At which share of S replaced by Se does the lattice parameter c of Zn2CdHgS4 (Pm) reach 6.88 Å, within 0.02 Å? We answer this with Stillinger-Weber calculations in LAMMPS. We can only run the calculation at 0, 25, 50, 75 and 100 %. No other settings are available.

At 100 %, the first run gives 7.17 Å. The first run already sat at an end of the range and came out too high. So the search can only move in one direction. We try 75 % next. It gives 7.12 Å.

The step helped, but too little. A run further on, at 25 %, gives 6.95 Å. A linear estimate puts the target at about 4 %. We choose the nearest setting, 0 %. The run gives 6.83 Å. There is no setting between 0 % and 25 %. The target, 6.88 Å, falls between their results, but neither is close enough. The best we can do is 0 %, which gives 6.83 Å. If the value changed linearly between the two, it would reach the target at about 10 %.

The next table gives every run from this text, from first to last.

```
share replaced (%)  c (Å)
100                  7.17
75                   7.12
25                   6.95
0                    6.83
```